Finding the pressure that gives AlB3N4 (Pmm2) a chosen band gap

What pressure brings the band gap of AlB3N4 (Pmm2) to 4.25 eV? We accept anything within 0.03 eV and find it with PBE0@PBE calculations in GPAW 26.7.0. Before any of this, the structures had already been relaxed with PBE+D3(BJ). The list of possible settings is short: 0, 1, 2, 3 and 4 GPa. Nothing outside that list can be run.

Starting at 0 GPa, we get 4.65 eV. Starting at the edge of the available settings gave a value above what we want. Nothing lies past that edge, so the search can only continue inward, with 2 GPa. That run gives 4.37 eV.

From the last two runs, a linear estimate says about 2.9 GPa. We go to 3 GPa, as close as we can get, and the result is 4.25 eV. The answer is 3 GPa, with 4.25 eV. That makes three runs altogether.

To keep track, this is the full list of runs, in the order they were done.

```
pressure (GPa)	band gap (eV)
0	4.65
2	4.37
3	4.25
```